The question addressed is which strain along [0001] under uniaxial stress brings the minimum direct gap of AlAgO2 (P6_3/mmc) to 1.975 eV, within 0.030 eV. Answers are obtained from WC calculations carried out in FLEUR MaX-R8.1. Structural relaxation was carried out beforehand with a different method, r2SCAN. Calculations are available only at the following settings: 0, +1, +2 and +3 %.

The initial setting is +1 %. This gives 2.326 eV.

The value is too high. Since one run alone does not indicate the direction, a further calculation is performed at +3 %. It yields 1.960 eV.

The result lies within the tolerance, so the search is concluded.

Interpolating between the calculated points, the setting for exactly 1.975 eV is estimated at about +2.92 %.